At what biaxial strain in the (100) plane does the volume per atom of SiGe (Pmma) reach 21.6 Å³, to within 0.1 Å³? We answer this with calculations using r2SCAN+rVV10 in VASP. The set of available settings is limited to -2.4, -1.2, 0, +1.2 and +2.4 %.

At -2.4 %, the first calculation gives 20.5 Å³. At this stage the value is too low. We know that stretching a crystal usually gives it more volume, so we move to 0 % and obtain 21.3 Å³. A linear estimate from the last two runs puts the target at about +0.9 %. The nearest setting we can use is +1.2 %, giving 21.7 Å³. The target of 21.6 Å³ is met within the tolerance, and the search ends here.